**Tuning the minimum direct gap of GaAlN2 (P4/mmm) by strain along [110] under uniaxial stress**

For GaAlN2 (P4/mmm), the strain along [110] under uniaxial stress is sought at which the minimum direct gap equals 2.21 eV to within 0.01 eV. The runs use PBE in Elk 10.4.9. The crystal structures had been relaxed beforehand with PBEsol. Calculations can be done at -0.5, 0, +0.5 and +1 % and at no other setting.

At 0 %, the first run gives 2.28 eV.

Too high as it stands, the result leaves the direction open, so a second run is made at +0.5 %, giving 2.22 eV.

With this value the target of 2.21 eV is met, and no further run is needed.